Which of 11 crystals that contain arsenic has a maximum zone-centre phonon frequency without LO shift of 453.85 cm⁻¹, within 10.00 cm⁻¹? Candidates are calculated one after another with PET-OMAD-S in UPET. Each candidate's bulk modulus, taken from earlier calculations, is shown in the following table.

```
candidate     structure  bulk modulus (GPa)
GaAl3As4          P-4m2                  66
Al2GaIn3As6        P3m1                  59
AlIn2As3          P-3m1                  69
B4AsPN2           P-42m                 211
GaIn2As3          I-4m2                  56
Ga5InAs4N2           Pm                  82
SrAs              P-62m                  41
Sc3Al3Ga2As8       Cmm2                  63
In7SbAs5P           R3m                  53
Ga3AsP2            P3m1                  73
Al4AsP3             R3m                  79
```

For crystals that contain arsenic, earlier results show that the maximum zone-centre phonon frequency without LO shift is mostly higher where the bulk modulus is higher. This rule guides which candidate comes next.

1. Starting with Al2GaIn3As6 gives 352.70 cm⁻¹.
2. Since the result falls short of the target, Ga5InAs4N2 follows, its bulk modulus being higher at 82 GPa. The result is 513.43 cm⁻¹.
3. On a straight line through the previous two results, the target falls at a bulk modulus of about 73 GPa. Next is Ga3AsP2 (73 GPa), giving 358.13 cm⁻¹.
4. With the result too low, Al4AsP3 is chosen for its higher bulk modulus of 79 GPa. It returns 449.62 cm⁻¹.

That value meets the target of 453.85 cm⁻¹, so this crystal is the one looked for.